The biaxial strain in the (111) plane at which the minimum optical phonon frequency of Ge (diamond) attains 294.8 cm⁻¹, to within 1.0 cm⁻¹, is to be determined. For this purpose, calculations are carried out with LDA using VASP. The settings open to calculation are restricted to -1.6, -0.8, +0.8 and +1.6 %.

The starting point is +1.6 %, for which 277.6 cm⁻¹ is found. The first run was made at the outermost setting available, and the value it gave lies below the target. Only settings on one side therefore remain, and the next run is made at +0.8 %, which gives 283.4 cm⁻¹. From a straight line through the two most recent results, the target is expected at about -0.77 %. At -0.8 %, the closest setting available, 294.3 cm⁻¹ is obtained. The tolerance is thereby met, and no further runs are needed.